Si (diamond): finding the thickness of a hydrogen-capped film with (001) faces that gives a chosen electron affinity

For Si (diamond), the aim is an electron affinity of 3.669 eV within 0.020 eV. The thickness of a hydrogen-capped film with (001) faces is varied, and each setting is calculated with LDA in VASP 6.6.1. We were able to run the calculations at 4.1, 6.8, 9.6 and 12.3 Å, and at no other settings.

The initial setting is 6.8 Å, and it gives 3.829 eV. That result is too high. To see which direction lowers it, a second run is made at 12.3 Å, giving 4.105 eV. Since the step increased the distance to the target, the next setting is 4.1 Å, on the other side. It gives 3.679 eV. The search is therefore complete after three runs.